### In search of the right pressure: the mean nearest-neighbour distance of MgH2 (rutile)

My question here is simple: what pressure brings the mean nearest-neighbour distance of MgH2 (rutile) to 1.8110 Å, give or take 0.0100 Å? To find out, I ran CHGNet 0.3.0 calculations in the chgnet package. I could only run the calculations at 0, 4, 8 and 16 GPa, so the answer has to come from those settings.

My first run, at 16 GPa, gives 1.7685 Å. So far the value was too low. It is well established that pressure usually brings the atoms closer together, so the next setting to try was 4 GPa, and it gave 1.8887 Å. A straight line through the last two runs reaches the target at about 11.8 GPa. The nearest setting available is 8 GPa, and it gives 1.8381 Å. So the target of 1.8110 Å cannot be hit with the settings on offer. It lies between the results for the neighbours 8 GPa and 16 GPa, neither within the tolerance. The best of the two is 8 GPa, with 1.8381 Å. If the value changed in a straight line between them, it would reach the target at about 11.1 GPa.